Crystals of three elements screened for a target Fermi velocity

Using Quantum ESPRESSO 7.5 with AM05, the Fermi velocity was computed candidate by candidate to find which of 10 crystals of three elements comes to 2.737 ×10⁵ m/s within 0.100 ×10⁵ m/s. Prior to computing the properties, each structure was relaxed with r2SCAN.

For each candidate, the known mean atomic mass is given in the following table.

```
candidate  structure  mean atomic mass (u)
NbWC2           Pmm2                 75.19
NbSiC2         P-4m2                 36.25
CuAuO2          R-3m                 73.13
TaCrN2          Imm2                 65.24
GePb2C           R3m                124.76
CuPd2Ge      Heusler                 87.25
TaMoN2          Imm2                 76.23
FeNi2Pd          R3m                 69.91
TaWN2           Imm2                 98.20
V2CrFe       Heusler                 52.43
```

The choice of candidates was guided by earlier results for crystals of three elements, in which those with a higher mean atomic mass mostly show a higher Fermi velocity. The first candidate is TaWN2, with a calculated Fermi velocity of 5.536 ×10⁵ m/s. As the value is above the target, TaCrN2 is chosen next for its lower mean atomic mass of 65.24 u, and it gives 2.681 ×10⁵ m/s. This matches 2.737 ×10⁵ m/s within the tolerance, and the search ends with this crystal.